Tuning the in-plane stress of Al3CoPtRu (P4mm) by biaxial strain in the (001) plane

This section reports on a search for the biaxial strain in the (001) plane at which Al3CoPtRu (P4mm) attains an in-plane stress of −8.3 GPa, with a tolerance of 1.0 GPa. All runs use PBEsol in VASP 6.6.1. Calculations can be carried out only at the following settings: -3, -1.5, +1.5 and +3 %.

The initial run was made at −3 % and produced −10.7 GPa.
Because more stretching needs more tensile stress, a value that is too low indicates which side of the range to pursue. The run at −1.5 % was chosen on that basis and yields −5.4 GPa.
Although the target of −8.3 GPa lies between the results of the neighbouring settings −3 % and −1.5 %, neither result is within the tolerance, and the search concludes here. The closest is −3 %, with −10.7 GPa. A linear estimate between the two results puts the target near −2.3 %.